Adjusting the uniaxial stress of Ni3B (Pnma) by varying the strain along [010] under uniaxial stress

Which strain along [010] under uniaxial stress brings the uniaxial stress of Ni3B (Pnma) to 2.3 GPa, within 0.5 GPa, was established by successive PBEsol calculations with VASP 6.6.1. Only the settings -2.4, -1.2, +1.2 and +2.4 % can be examined, as the runs are restricted to these values.

The search begins at −2.4 %, where the value is −5.7 GPa.

Because more stretching needs more tensile stress, a result that is too low points to the side of the range where −1.2 % lies, and the run at that setting gave −2.8 GPa.

A straight line through the last two results reaches the target at about +0.9 %. The nearest available setting is +1.2 %, which gives 2.6 GPa.

This lies within the tolerance, and the search ended there.